The question here is which of 17 crystals of two elements reaches a band gap of 6.5 eV, give or take 0.4 eV. We calculated the band gap one candidate at a time, using HSE06 in VASP 6.6.1. For the crystal structures we relied on a previous relaxation done with PBEsol. Here is the mean atomic mass of each candidate, which is known before the search starts.

| candidate | structure | mean atomic mass (u) |
|---|---|---|
| HfO2 | P4_2/mnm | 70 |
| RbI | CsCl type | 106 |
| GdZn | CsCl type | 111 |
| RuP2 | Pnnm | 54 |
| Si4Ge | R3m | 37 |
| SiGe2 | Imm2 | 58 |
| ScF3 | R-3c | 25 |
| Li2S | antifluorite | 15 |
| RbCl | rock salt | 60 |
| Na3Sb | P6_3/mmc | 48 |
| ZnTe | rock salt | 96 |
| RhAs2 | P2_1/c | 84 |
| Ga2O3 | R-3c | 37 |
| YN | rock salt | 51 |
| AuPt | R-3m | 196 |
| LiCl | wurtzite | 21 |
| YF3 | ReO3 type | 36 |

Previous results for crystals of two elements suggest that the mean atomic mass and the band gap tend to move in opposite directions: a higher mean atomic mass mostly means a smaller band gap. We let this guide our choice. The first candidate is AuPt, and its band gap comes out as 0.0 eV. The result is too low. GdZn, with a mean atomic mass of 111 u, is a candidate with a lower mean atomic mass, and it gives 0.0 eV. This is too low, so next we tried a crystal with a lower mean atomic mass: LiCl, whose mean atomic mass is 21 u. It gives 7.3 eV. Following a straight line through the last two points, the target should be at a mean atomic mass of roughly 31 u. YF3 (36 u) is the closest remaining candidate, and it gives 9.3 eV. Against our rule of thumb, YF3 ends up further from the target. This shows that the mean atomic mass is not the only thing that counts, so we continued the search. Since the value is above the target, a candidate with a higher mean atomic mass follows: HfO2, at 70 u. Result: 5.6 eV. A linear estimate based on the last two results gives a mean atomic mass of about 62 u. Of the remaining crystals, RbCl is closest at 60 u, and its result is 6.4 eV. That is close enough, so this is the one.